The question is at which biaxial strain in the (100) plane the minimum direct gap of AsOF (Cc) reaches 7.577 eV, within 0.009 eV. I answered it with DD-r2SCANH calculations in VASP. Before these calculations, the geometries had already been relaxed with HSE06+D3. I can only run the calculations at 0, +1, +2 and +3 %, so the answer has to come from one of those settings.

At +2 % the first calculation gives 7.606 eV.

The value is above the target, and with a single point I can't tell the direction, so I tried +3 % next, which gives 7.625 eV.

The change moved away from the target, so the next run was at +1 %, in the other direction, which gives 7.559 eV.

Neither +1 % nor +2 % is within the tolerance, although 7.577 eV lies between their results and there is no setting in between. +1 % is the closest, giving 7.559 eV. Linear interpolation gives about +1.4 % for the target.